We look for the biaxial strain in the (001) plane that gives W2MoO9 (Cmmm) a strain normal to the plane of −0.119 %, within 0.020 %, using PBEsol calculations in VASP 6.6.1. The available runs cover -2, -1, +1 and +2 % and nothing in between.

We start at +2 % and obtain −0.227 %. The value so far is too low. Since a crystal that is stretched in a plane usually gets thinner across it, the next setting to try is −1 %, which gives 0.118 %. A straight line through the last two runs reaches the target at about +1.1 %. The nearest available setting is +1 %, which gives −0.111 %. This lies close enough to the target to end the search.